To find a crystal with a bulk modulus of 25.3 GPa, within 2.0 GPa, among 12 crystals that contain tellurium, we calculate the bulk modulus of the candidates one by one, with PET-OMAD-S in UPET.

From earlier calculations we already know the volume per atom of every candidate. They are collected here.

| candidate | structure | volume per atom (Å³) |
|---|---|---|
| Mg7Te6Se | R-3m | 24.90 |
| In3Ag3TeSe5 | Cm | 22.43 |
| NaLi3Te2 | Pn-3m | 25.21 |
| AgTe3 | Im-3m | 27.37 |
| SnPb2Te2S | P-3m1 | 29.97 |
| Be3Cd5Te8 | Cm | 29.14 |
| PdPtTe2 | R3m | 22.17 |
| ZnHg3Te2S2 | Cm | 27.93 |
| Hg4Te2SeS | P3m1 | 30.75 |
| Tl2CdTe4 | I-4 | 35.01 |
| MgPbTeSe | R3m | 26.87 |
| Nb3Cu2TeS6 | Amm2 | 18.26 |

In earlier results for crystals that contain tellurium, the volume per atom and the bulk modulus mostly move in opposite directions: a larger volume per atom tends to come with a lower bulk modulus. This informs which candidate we take.

First we calculate Be3Cd5Te8 and obtain 44.7 GPa. Since the value is too high, we pick a candidate with a larger volume per atom. That is Tl2CdTe4, at 35.01 Å³, which yields 24.8 GPa. So this is the crystal in question, and no further candidates need to be checked.